## A hunt through crystals of two elements for a given density

This search runs through 13 crystals of two elements, one WC calculation in SIESTA at a time, until a density of 3.321 g/cm³, within 0.200 g/cm³, turns up.

The mean atomic mass of every candidate is already known, as the table below lists.

```
candidate,structure,mean atomic mass (u)
ZnSe,wurtzite,72.18
InBi,zinc blende,161.90
LiGa,Fd-3m,38.33
MoP,rock salt,63.46
YB6,Pm-3m,21.97
NiCu3,I4/mmm,62.33
PdTe2,CdI2 type,120.54
Si3Sn,Pmn2_1,50.74
Na2Li,P-3m1,17.64
SnSe2,Fdd2,92.22
AlN,zinc blende,20.49
MoP,NiAs type,63.46
HfZn3,I4/mmm,93.66
```

For crystals of two elements, earlier results link the two properties: where the mean atomic mass is higher, the density is mostly higher too. That pattern steers the search.

Na2Li goes first, with a density of 0.925 g/cm³.

Too low. We turn to Si3Sn, whose mean atomic mass is higher at 50.74 u, and obtain 3.573 g/cm³.

A straight line through the last two results puts the target at a mean atomic mass of about 47.59 u. Of the remaining candidates, LiGa comes nearest with 38.33 u, and it gives 4.279 g/cm³.

The value for LiGa moves the wrong way. Other factors besides the mean atomic mass are at work, so we keep searching. Since the value lies above the target, we choose YB6 for its lower mean atomic mass, 21.97 u. Its result is 3.731 g/cm³.

To bring the value down, we try AlN, with a mean atomic mass of 20.49 u, which is lower. It returns 3.222 g/cm³.

This is the crystal the search is after, found after five runs.